This search covers 14 crystals of space group R-3m. It looks for a Young's modulus of 294.7 GPa, within 10.0 GPa. Each run is a PET-OMat-S calculation in UPET for a single candidate. The following table gives the mean nearest-neighbour distance of the candidates. These values come from earlier calculations.

```
candidate   mean nearest-neighbour distance (Å)
Cu2AgPt                                   2.682
Cu6Pt                                     2.551
Pb2TeS                                    3.095
Sc7InN8                                   2.263
Ta4Nb3C7                                  2.233
Li4PCl                                    2.452
Sc3InN4                                   2.270
Li2MgMnPd4                                2.630
Sc3Al4GaN8                                2.101
TiNbAl2Ni4                                2.541
AlRh                                      2.587
Sc2BiP                                    2.739
CaGe2                                     2.731
ZrHf5N8                                   2.118
```

Guide for the search: earlier results for crystals of space group R-3m. In these, the Young's modulus is mostly lower where the mean nearest-neighbour distance is larger.

1. The search starts with Cu2AgPt. The calculated Young's modulus is 135.4 GPa.
2. The value lies below the target. So the next candidate should have a smaller mean nearest-neighbour distance. Sc3InN4 is chosen, at 2.270 Å. Its result is 291.6 GPa.

Its value meets the target of 294.7 GPa within the tolerance. The search stops with this crystal.